## Searching among films that contain gallium for a prescribed work function

This section follows a search among 15 films that contain gallium for a work function of 3.882 eV, within 0.040 eV, in which the candidates are calculated one at a time with PBE in GPAW 26.7.0. As a starting point, the following table lists the mean nearest-neighbour distance for each candidate, as known from earlier calculations.

<table>
<tr><th>candidate</th><th>crystal structure</th><th>film</th><th>mean nearest-neighbour distance (Å)</th></tr>
<tr><td>Ga4Au3Sn8(001)</td><td>–</td><td>10 Å, Ga at the surface</td><td>2.71</td></tr>
<tr><td>Ti2GaAs3(11-20)</td><td>P-6m2</td><td>5.4 Å</td><td>2.51</td></tr>
<tr><td>TaNbGa6(110)</td><td>Cmme</td><td>4.6 Å</td><td>2.60</td></tr>
<tr><td>ScTaGa2Si2(100)</td><td>C2</td><td>4.5 Å</td><td>2.62</td></tr>
<tr><td>CaGa3Si(100)</td><td>I4mm</td><td>9.0 Å</td><td>2.68</td></tr>
<tr><td>Ti4GaSi2Ge(010)</td><td>–</td><td>10 Å, Ge at the surface</td><td>2.53</td></tr>
<tr><td>Ga2NiSe4(101)</td><td>I-42m</td><td>14.8 Å</td><td>2.38</td></tr>
<tr><td>GaAs(11-20)</td><td>NiAs type</td><td>5.6 Å</td><td>2.53</td></tr>
<tr><td>Ga2BiSb(110)</td><td>I-42d</td><td>6.7 Å</td><td>2.71</td></tr>
<tr><td>GaCo(110)</td><td>CsCl type</td><td>8.1 Å</td><td>2.46</td></tr>
<tr><td>GaRu3(0001)</td><td>P6_3/mmc</td><td>4.4 Å</td><td>2.59</td></tr>
<tr><td>TiGa6W(010)</td><td>C2/m</td><td>3.8 Å</td><td>2.59</td></tr>
<tr><td>TiGa3(100)</td><td>I4/mmm</td><td>5.7 Å</td><td>2.72</td></tr>
<tr><td>LiHfGa(11-20)</td><td>P-6m2</td><td>6.6 Å</td><td>2.63</td></tr>
<tr><td>Ga9SnPb2(010)</td><td>–</td><td>8 Å, Pb at the surface</td><td>2.61</td></tr>
</table>

Earlier results for films that contain gallium show that those with a larger mean nearest-neighbour distance mostly have a smaller work function. This guides the choice among the candidates.

The first candidate is Ti2GaAs3(11-20), whose work function comes out as 4.626 eV.

The value is above the target, and the next candidate is therefore CaGa3Si(100), whose mean nearest-neighbour distance of 2.68 Å is larger. Its result is 3.891 eV.

The value lies within the tolerance, so this is the crystal the search was meant to find.